Setting the biaxial strain in the (001) plane to match a wanted in-plane stress for Ta2O5 (Cmmm)

This search looks for the biaxial strain in the (001) plane that brings the in-plane stress of Ta2O5 (Cmmm) to -21.2 GPa within 2.0 GPa, using UPET with PET-OMAD-S. The settings available for a run are -3, -1.5, +1.5 and +3 %, and nothing in between.

Our first setting is +3 %, which gives 14.5 GPa.

We know that more stretching needs more tensile stress. With the current value too high, the workflow steps to +1.5 % and obtains 7.8 GPa.

We keep going the same way, now to -3 %, since the last step did not reach the target. The result is -20.9 GPa.

This meets the target within the tolerance. The search took three runs in total.